## On the share of Sn replaced by Si required for a given volume per atom of YMn6Ge2Sn4 (P6/mmm)

The task is to find the share of Sn replaced by Si at which the volume per atom of YMn6Ge2Sn4 (P6/mmm) reaches 15.858 Å³, within 0.100 Å³. This is answered by calculations with PBE in VASP 6.6.1. Calculations can be carried out only at the following settings: 0, 25, 50, 75 and 100 %.

At 0 %, the first calculation yields 16.561 Å³.

The first run, at the extreme setting, gave a value that was too high, which leaves only one direction open. The run at 25 % comes next and yields 15.871 Å³. The result agrees with the target of 15.858 Å³ within the tolerance, so the search is complete after two runs.